This section asks which biaxial strain in the (0001) plane gives W4MoN5 (P-6m2) a density of 15.15 g/cm³, within 0.03 g/cm³, and answers it with PBEsol calculations in VASP. Calculations can be done at -1.6, -0.8, 0, +0.8 and +1.6 % and at no other setting.

The search begins at 0 %, with a result of 14.86 g/cm³.

It is known that stretching a crystal usually lowers its density. With the current value too low, the search continues at −0.8 %, which yields 15.01 g/cm³.

A straight line through the two latest results crosses the target near −1.55 %. The closest available setting is −1.6 %, and it yields 15.16 g/cm³.

This agrees with 15.15 g/cm³ to within the tolerance, and the search is complete.